## Finding the pressure that gives NaYS2 (R-3m) its wanted band gap

This search targets a band gap of 2.094 eV, within 0.004 eV, for NaYS2 (R-3m). The variable is the pressure, and PBEsol calculations in VASP 6.6.1 supply each value. We restrict the runs to 0, 0.5, 1 and 2 GPa, and no intermediate settings are computed.

The first run, at 0 GPa, gives 2.139 eV.

With the first run at the edge of the range and its value too high, every remaining candidate lies on one side. The search turns to 0.5 GPa and obtains 2.116 eV.

The linear estimate from the last two runs points to about 0.98 GPa. We run the nearest available setting, 1 GPa, and obtain 2.094 eV.

This meets the target of 2.094 eV within the tolerance, so no further runs are needed.